This part of the data set records a search for the share of K replaced by Rb that brings the transverse speed of sound of KF (rock salt) to 2.28 km/s, to within 0.03 km/s, using calculations with PET-OMAD-S in UPET. Runs can be carried out at 0, 25, 50, 75 and 100 % and at no other settings.

The first run, at 25 %, gives 2.37 km/s. The result is too high, but one run cannot show which way the setting should change, so the next calculation is done at 0 %. It gives 2.64 km/s. The last change went the wrong way. A run on the other side, at 75 %, returns 2.04 km/s. Drawing a straight line through the two most recent results puts the target at about 45 %. The closest setting that can be used is 50 %, which gives 2.20 km/s. Between the neighbouring settings 25 % and 50 % the result passes the target of 2.28 km/s, but neither of them lands within the tolerance, and no setting satisfies the search. The nearest result belongs to 50 %, with 2.20 km/s. Interpolating linearly between the two gives an estimate of about 38 %.